Screening crystals that contain bismuth for a target elastic constant C13

Which of these 11 crystals that contain bismuth has an elastic constant C13 of 41 GPa, within 2 GPa? We calculate the elastic constant C13 one candidate at a time, using MACE-MPA-0 in MACE 0.3.16. Mean nearest-neighbour distance for each candidate, known from earlier calculations:

| candidate | mean nearest-neighbour distance (Å) |
|---|---|
| InBiC3N6 (R3c) | 1.43 |
| NiAuSnBi (P3m1) | 2.69 |
| NaZr2BiO6 (R3) | 2.14 |
| LuYBiSb (R3m) | 3.08 |
| ScInBi2O6 (R-3) | 2.20 |
| FeRuBi2O6 (R3) | 2.11 |
| TiAlRuBiO6 (R3) | 1.98 |
| CsLaBi (I4/mmm) | 3.62 |
| AlCoBi2O6 (P4/mmm) | 2.06 |
| Sc3BiO6 (R3) | 2.12 |
| La2FeBiO6 (R-3) | 2.15 |

Earlier results on crystals that contain bismuth are used here. In that group, the elastic constant C13 is mostly lower where the mean nearest-neighbour distance is larger.

First candidate: NiAuSnBi. Its elastic constant C13 is 59 GPa.

Too high. We choose LuYBiSb, with a larger mean nearest-neighbour distance of 3.08 Å. It gives 42 GPa.

This is the crystal in question, and the search is done.